## Target maximum zone-centre phonon frequency without LO shift in crystals of space group P-43m

The question is which of 11 crystals of space group P-43m reaches a maximum zone-centre phonon frequency without LO shift of 594.2 cm⁻¹, with a tolerance of 9.0 cm⁻¹. Candidates are calculated individually with PBEsol in VASP.

The table lists the bulk modulus of each candidate, taken from earlier calculations.

\begin{tabular}{lr}
\hline
candidate & bulk modulus (GPa) \\
\hline
Zn3CdO4 & 133.5 \\
In4Sb3P & 47.5 \\
Ga3AlAs4 & 70.2 \\
Na3LiBr4 & 15.9 \\
Ge5C3 & 135.1 \\
In4Sb3As & 45.5 \\
Mg4TeSe3 & 44.6 \\
Mg3ZnSe4 & 51.6 \\
MgZn3S4 & 72.1 \\
Al4SbP3 & 76.0 \\
AlGa3Bi4 & 42.3 \\
\hline
\end{tabular}

In earlier results for crystals of space group P-43m, the bulk modulus and the maximum zone-centre phonon frequency without LO shift mostly rise together: a higher bulk modulus comes with a higher maximum zone-centre phonon frequency without LO shift. This is used to select candidates.

Starting with MgZn3S4, the result is 363.8 cm⁻¹. Below target. Next is Ge5C3, chosen for its higher bulk modulus (135.1 GPa), with the result 599.3 cm⁻¹. This is within the tolerance. The search ends after two runs with this crystal.